To find which of 13 crystals of space group Pnma came to an effective hole mass of 0.788 mₑ, within 0.070 mₑ, candidates were calculated singly in GPAW with PBEsol.

Earlier calculations had given the band gap for each candidate, listed in the table below.

\begin{tabular}{lr}
\hline
candidate & band gap (eV) \\
\hline
PbCl2 & 3.708 \\
MgSiO3 & 5.806 \\
K2Te3 & 0.654 \\
BaF2 & 7.008 \\
BaZrS3 & 0.905 \\
LuScS3 & 1.471 \\
Lu2S3 & 0.435 \\
ScTa3O9 & 2.675 \\
RbCaI3 & 3.373 \\
Cs3LiGe4 & 1.089 \\
Na3LiGe4 & 0.931 \\
Ba5P4 & 0.827 \\
NaCaI3 & 3.454 \\
\hline
\end{tabular}

The choice of candidates followed earlier results for crystals of space group Pnma, in which a larger band gap mostly came with a larger effective hole mass. The first candidate was Lu2S3, whose effective hole mass came out as 0.527 mₑ. The value lay below the target, so Cs3LiGe4, with a larger band gap (1.089 eV), followed. It gave 0.785 mₑ. With this result the crystal sought was found, and no further candidates were calculated.